Question: which of 10 crystals that contain cadmium reaches an entropy at 298 K of 48 J/(K·mol of atoms), within 1 J/(K·mol of atoms)? I answer it one calculation at a time, with PET-OMAD-S in UPET.

The mean atomic mass of each candidate is already known:

| candidate | mean atomic mass (u) |
|---|---|
| CdHgS2 (P-4m2) | 94 |
| Cd2SeS (Cm) | 84 |
| Cd4Se3S (P-43m) | 90 |
| ZnCd2S3 (Imm2) | 64 |
| Cd4TeSe3 (P-43m) | 102 |
| MgCd2Te3 (P3m1) | 105 |
| LiCd (Fd-3m) | 60 |
| ZnCdSe2 (R3m) | 84 |
| CdPbSe2 (R-3m) | 119 |
| ZnCd2Te2Se (P3m1) | 104 |

For crystals that contain cadmium, I know from earlier results that the entropy at 298 K is mostly higher when the mean atomic mass is higher. I pick candidates accordingly.

I start with LiCd. Its entropy at 298 K comes out at 35 J/(K·mol of atoms). Below target. The next choice is CdPbSe2, with a higher mean atomic mass of 119 u, giving 48 J/(K·mol of atoms). CdPbSe2 meets the target with 48 J/(K·mol of atoms).